Search over biaxial strain in its plane for the target mean nearest-neighbour distance of C (single layer)

This search looks for the biaxial strain in its plane at which the mean nearest-neighbour distance of C (single layer) comes to 1.409 Å, within 0.003 Å, using PBE in ABINIT. Only the settings -1.2, 0, +1.2 and +2.4 % are available for runs.

A first run at 0 % returns 1.424 Å.

The current result is too high, and stretching a crystal usually moves its atoms apart. The next run therefore uses -1.2 % and yields 1.407 Å.

With 1.407 Å at -1.2 %, the result falls within tolerance, and the search stops after two runs.